## Which biaxial strain in the (001) plane puts the density of MnB (Cmcm) where I want it

Goal: a density of 6.33 g/cm³ for MnB (Cmcm), within 0.01 g/cm³, by tuning the biaxial strain in the (001) plane. Calculations: PET-OMat-S in UPET. I can only run the calculations at 0, +1, +2 and +3 %.

Run 1 at 0 %: 6.56 g/cm³. Result is too high. From physics, stretching a crystal usually lowers its density. Next I ran +1 %, and it gave 6.48 g/cm³. The linear estimate from the last two runs is about +2.9 %. I used +3 %, the closest setting, and got 6.33 g/cm³. Close enough to 6.33 g/cm³. Search done.